## The density of crystals of three elements and a search for a set value

The task is to find, among 11 crystals of three elements, a crystal whose density is 6.50 g/cm³ within 0.20 g/cm³. Each candidate is calculated in turn with r2SCAN, using the unnamed code. The table below lists the mean atomic mass of every candidate, known beforehand.

| candidate | structure | mean atomic mass (u) |
|---|---|---|
| InPd2Sn | P4/mmm | 111.59 |
| NbAlMo | P3m1 | 71.95 |
| AlIn7N8 | Cm | 58.92 |
| In3Ag5S4 | Cm | 84.34 |
| LaAgO2 | I4_1/amd | 69.69 |
| Nb4W2C3 | C2/m | 86.15 |
| CoPtBr6 | R-3 | 91.68 |
| TiSn3O8 | Immm | 44.33 |
| HfTa3C4 | Pmmm | 96.17 |
| CaCo2O4 | Pnma | 31.71 |
| BaZrO3 | I4/mcm | 55.31 |

Guide for the search: in earlier results for crystals of three elements, a higher mean atomic mass mostly came with a higher density.

The first candidate is HfTa3C4, with a density of 14.01 g/cm³.

This is too high, so the next candidate has a lower mean atomic mass: CaCo2O4, at 31.71 u. It gives 5.66 g/cm³.

Linear estimate for the mean atomic mass: about 38.19 u. The nearest remaining candidate, TiSn3O8 at 44.33 u, gives 6.30 g/cm³.

The match is within the tolerance, so the search over crystals is complete.